**Worked example: tuning the density of Fe3Ni2 (C2/m) through the biaxial strain in the (100) plane**

Suppose we need Fe3Ni2 (C2/m) with a density of 8.679 g/cm³, within 0.020 g/cm³. Which biaxial strain in the (100) plane achieves this? Calculations with EAM in LAMMPS 22 Jul 2025 will tell. Calculations are available only at the following settings: -2.4, -1.2, 0, +1.2 and +2.4 %.

To start, we try 0 %, which gives 8.518 g/cm³. Recall that stretching a crystal usually lowers its density. The value so far being too low, the next run takes −2.4 %, and the result is 8.755 g/cm³. A straight line through the last two runs reaches the target at about −1.6 %. The nearest available setting is −1.2 %, which gives 8.636 g/cm³. Since −2.4 % and −1.2 % are neighbours and their results straddle 8.679 g/cm³ without either falling within the tolerance, no available setting fits. The best we can do is −1.2 %, at 8.636 g/cm³. Drawing a straight line between the two results, the target is reached at about −1.6 %.